## Locating a crystal with a given mean nearest-neighbour distance among crystals that contain aluminium

Among 11 crystals that contain aluminium, which one has a mean nearest-neighbour distance of 2.4796 Å, to within 0.0300 Å? Each candidate is calculated in turn with r2SCAN, using the unnamed code.

The mean atomic mass needs no calculation, as it is known for all candidates. It is shown in the table below.

| candidate | structure | mean atomic mass (u) |
|---|---|---|
| Al7Ir | Cmmm | 47.6 |
| Al3GaAs3P | Pm | 50.8 |
| MgAlInO4 | R3m | 32.9 |
| Al3Ni4Ge | Im-3m | 48.5 |
| AlInSn4C2 | P-6m2 | 80.1 |
| TaNbAl6 | Amm2 | 54.5 |
| AlGa2AsN2 | C222_1 | 44.9 |
| Al4Ga2Sb3AsP2 | P1 | 62.5 |
| TiTaAlW | F-43m | 109.9 |
| TiAlAg2 | P4mm | 72.6 |
| AlPd3 | I4/mcm | 86.6 |

To guide the choice, we rely on earlier results for crystals that contain aluminium: where the mean atomic mass is higher, the mean nearest-neighbour distance is mostly larger as well.

For AlInSn4C2, the first candidate, the calculated mean nearest-neighbour distance is 2.5813 Å. Too high. A lower mean atomic mass should help, so Al4Ga2Sb3AsP2 is next, with a mean atomic mass of 62.5 u. It gives 2.4520 Å. That matches the target of 2.4796 Å within the tolerance, and the search is complete after two runs.